Our target is a volume per atom of 15.00 Å³ for Ti4Si3Ge (P2/m), with a tolerance of 0.02 Å³. The setting we vary is the strain along [100] under uniaxial stress, and each run uses WC in SIESTA 5.4.2. The available settings are 0, +1.5, +3 and +4.5 %. Calculations at any other setting cannot be requested.

The search begins with a run at +3 %, which gives 14.95 Å³.

So far the result is too low, and stretching a crystal usually gives it more volume. The search therefore moves to +4.5 %, on the side that corrects this, and obtains 15.07 Å³. Since +3 % and +4.5 % are neighbours and their results enclose 15.00 Å³ without either being within the tolerance, no available setting satisfies the criterion. The closest result, 14.95 Å³, comes from +3 %. A straight line drawn between the two results meets the target at about +3.6 %.